Which of 8 single layers has an energy above the bulk of 0.384 J/m², within 0.005 J/m²? We calculate energy above the bulk for one candidate at a time, at the vdW-DF-cx level with VASP 6.6.1.

The table below lists the mean nearest-neighbour distance of each candidate, known from earlier calculations.

```
candidate,mean nearest-neighbour distance (Å)
WS2,2.4072
GeSb2Te4,2.9661
BN,1.4504
InSbSe3,2.7674
GeSb2Te3S,2.8747
ZrNCl,2.3318
GeSb2Se4,2.7730
SnSe2,2.7204
```

Earlier results for single layers indicate that those with a larger mean nearest-neighbour distance mostly have a higher energy above the bulk, which is used to guide the search. For ZrNCl, the first candidate, the calculated energy above the bulk is 0.247 J/m². Next is GeSb2Te4, whose mean nearest-neighbour distance of 2.9661 Å is larger. Its result is 0.442 J/m². The linear estimate for mean nearest-neighbour distance is about 2.7774 Å. Of the remaining candidates, GeSb2Se4 (2.7730 Å) is nearest and returns 0.436 J/m². Next is WS2, whose mean nearest-neighbour distance of 2.4072 Å is smaller. Its result is 0.383 J/m². This crystal is the one sought, and the search ends after four runs.